Finding the strain along [001] under uniaxial stress at which the minimum direct gap of Si2C3 (I-4m2) is 1.71 eV, within 0.01 eV, took several LDA calculations in CP2K 2026.2, which I describe below. I should add that I can only run the calculations at -2.4, -1.2, 0, +1.2 and +2.4 % and at nothing in between.

At -1.2 %, the first calculation came out at 1.53 eV. It was too low, and without a second point I had no idea which way to go, so I ran -2.4 % as well, giving 1.46 eV. A straight line through the last two runs reaches the target at about +1.9 %, and the nearest setting available is +2.4 %, which gave 1.71 eV. Since this lies within the tolerance, the search was complete after three runs.

To keep things in one place, I have collected all of those runs below, in the order they were made.

| strain (%) | minimum direct gap (eV) |
|---|---|
| -1.2 | 1.53 |
| -2.4 | 1.46 |
| 2.4 | 1.71 |